Our task concerns Mg4Te3Se (P3m1). We look for the biaxial strain in the (0001) plane at which its volume per atom is 32.80 Å³, within 0.04 Å³. The calculations use PET-OMat-S and run in UPET. Only the following settings can be chosen for a run: -0.75, 0, +0.75 and +1.5 %.

At 0 %, the first calculation yields 32.52 Å³. The current value is too low. Here the physics helps, since stretching a crystal usually gives it more volume. The next setting is therefore +0.75 %. It gives 32.79 Å³. This value lies within the tolerance. The search ends after two runs.